**Which share of Nb replaced by V sets the volume per atom of NbFeSb (half-Heusler) to a given value**

Calculations with PBEsol in VASP were used to find the share of Nb replaced by V at which the volume per atom of NbFeSb (half-Heusler) is 15.86 Å³, within 0.08 Å³. Only 0, 25, 50, 75 and 100 % can be run, and nothing in between.

The initial calculation at 100 % gives 15.61 Å³. Too low at the extreme setting means the remaining settings are all on one side. The next run uses 50 % and returns 16.36 Å³. The last two runs, joined by a straight line, reach the target at roughly 83 %. At 75 %, the nearest possible setting, the result is 16.00 Å³. The target of 15.86 Å³ falls between the results for 75 % and 100 %, which are adjacent settings, and both miss it by more than the tolerance. Best available: 75 %, giving 16.00 Å³. A straight line between the two reaches the target near 84 %.